Finding the share of Se replaced by S that gives InCuSe2 (I-42d) a chosen density

Aim of this experiment: find the share of Se replaced by S that brings the density of InCuSe2 (I-42d) to 5.300 g/cm³ (tolerance 0.040 g/cm³). Method: PET-OMat-S, as implemented in UPET. Keep in mind that calculations are possible at 0, 25, 50, 75 and 100 % and at no other settings.

We start at 100 % and obtain 4.634 g/cm³.

We started at the edge of the range of settings, and the value obtained there falls short of the target. This leaves only one side open. The second step therefore takes 50 %, and the calculation returns 5.122 g/cm³.

A straight line through the last two runs reaches the target at about 32 %. The nearest available setting is 25 %, which gives 5.325 g/cm³.

Since this value is within the tolerance, we stop here, after three runs.